# Which biaxial strain in the (111) plane gives BP (zinc blende) the band gap we want?

Using PBEsol+D3(BJ) in GPAW 26.7.0, I look for the biaxial strain in the (111) plane at which the band gap of BP (zinc blende) equals 0.85 eV, within 0.02 eV. I can only run the calculations at -3.6, -2.4, -1.2 and 0 %, so the answer must be picked from these settings.

My first run, at 0 %, gives 1.09 eV. My first run already used a setting at one end of the range, and its value came out too high. That leaves only settings on one side, so I try -2.4 % next. It gives 0.85 eV. This meets the target of 0.85 eV within the tolerance, and the search stops.